We want the mean nearest-neighbour distance of InN (zinc blende) at 2.0969 Å, within 0.0040 Å. Calculations with PET-MAD-S 1.6+D3(BJ) in UPET tell us which thickness of a film with (110) faces achieves this. Here the calculation accepts only a few settings, namely 3.5, 7.1, 10.6 and 14.1 Å.

Our first setting is 14.1 Å. It gives 2.1250 Å. Our first choice is the setting at one end of the range, and the result is too high. Only one side is left to search. We continue with 7.1 Å, which gives 2.0980 Å. The result matches 2.0969 Å within the tolerance, which ends the search.